# Finding a wanted effective hole mass among crystals that contain nitrogen

Among 11 crystals that contain nitrogen, I wanted to find one with an effective hole mass of 0.27 mₑ, allowing 0.04 mₑ. Rather than calculating all of them, I computed the effective hole mass with GLLB-SC in GPAW for one candidate after another. The crystal structures used here had previously been relaxed with PBE. I begin with the band gap of the candidates, known from earlier calculations and given in the table below.

| candidate | structure | band gap (eV) |
|---|---|---|
| Hf3N4 | Fd-3m | 2.5 |
| HfGePb2N4 | Cm | 3.3 |
| Mg3ZnSi4N8 | P1 | 5.7 |
| Sc2InN3 | P-3m1 | 1.9 |
| Ga3InN4 | Pc | 1.9 |
| YAl4BN6 | P3m1 | 4.3 |
| GaInN2 | Cm | 1.1 |
| GaN | wurtzite | 2.9 |
| Ca3Ga2N4 | C2/c | 3.6 |
| Ga2B3As2N3 | Cm | 1.0 |
| Sc4Ga3BN8 | Pm | 3.3 |

Earlier results for crystals that contain nitrogen show that those with a larger band gap mostly have a larger effective hole mass. I use this to guide the choice of the next candidate. I began with Ca3Ga2N4, for which the effective hole mass comes out as 0.71 mₑ. As the value is too high, I went on to Sc2InN3, whose band gap of 1.9 eV is smaller. The calculation gives 0.51 mₑ. The result is above the target. Moving to a smaller band gap, I took GaInN2, at 1.1 eV, which gives 0.25 mₑ. I stop here, since this crystal meets the target of 0.27 mₑ.